**Tuning the mean nearest-neighbour distance of Nb3Al2Mo3 (R32) by means of the biaxial strain in the (0001) plane**

This workflow searches for the biaxial strain in the (0001) plane that brings the mean nearest-neighbour distance of Nb3Al2Mo3 (R32) to 2.5962 Å (tolerance 0.0020 Å). Each run is a PBE calculation in CP2K. No intermediate settings are available, as runs are limited to -2, -1, 0, +1 and +2 %.

A first calculation at 0 % returns 2.6189 Å. Because stretching a crystal usually moves its atoms apart and the current value is too high, the workflow selects -1 % as the next setting. It returns 2.6078 Å. A linear estimate from the last two results puts the target at roughly -2.0 %, so the next run is at -2 %. It gives 2.5973 Å. This lies within the tolerance, so the search ends.